Using r2SCAN in the unnamed code, I searched for the strain along [0001] under uniaxial stress at which Mg2ZnO3 (P-3m1) has a static permittivity of 13.85, to within 0.06. The available runs cover -1.6, -0.8, 0, +0.8 and +1.6 % and nothing in between.

I start at -1.6 % and get 13.00. My first run used a setting at one end of the available range, and the value came out too low. That left only the settings on one side. I ran -0.8 % next, and it gave 13.25. The linear estimate from the last two points is +1.12 %. I take +0.8 % as the nearest available setting. It gives 13.85. This lies close enough to the target of 13.85, and I stopped after three runs.